## WMoS4 (single layer): reaching a target film height by varying the biaxial strain in its plane

Search for WMoS4 (single layer): at what biaxial strain in its plane is the film height equal to 3.07 Å, within 0.01 Å? Each run is an LDA calculation in GPAW 26.7.0. Runs are available only at 0, +1, +2 and +4 %.

The search starts at 0 %. The result is 3.11 Å. The first run used the setting at the end of the range, and its value was too high. Only settings on one side remain. The next run uses +1 % and gives 3.09 Å.

The last two runs, joined by a straight line, point to about +2.0 %. The closest available setting is +2 %, which gives 3.07 Å. This is within the tolerance. The search ends.